**The density of GePb3S4 (P4/mmm) as a function of the pressure**

The question here is at which pressure the density of GePb3S4 (P4/mmm) comes to 6.973 g/cm³, to within 0.020 g/cm³. Calculations with PET-MAD-S 1.6 in UPET are used to find it. Calculations can be run only at the settings 0, 1, 2 and 3 GPa.

At 0 GPa, the first calculation yields 6.741 g/cm³.

We know that pressure raises the density. With the current value too low, this points to 1 GPa as the next setting, and the run there gives 6.854 g/cm³.

A linear estimate from the last two runs points to about 2.1 GPa. The nearest setting we can use is 2 GPa, and it gives 6.961 g/cm³.

This value is close enough to the target, so the search is finished.

The table below lists all the runs described above, in the order in which they were carried out.

```
pressure (GPa)  density (g/cm³)
0                         6.741
1                         6.854
2                         6.961
```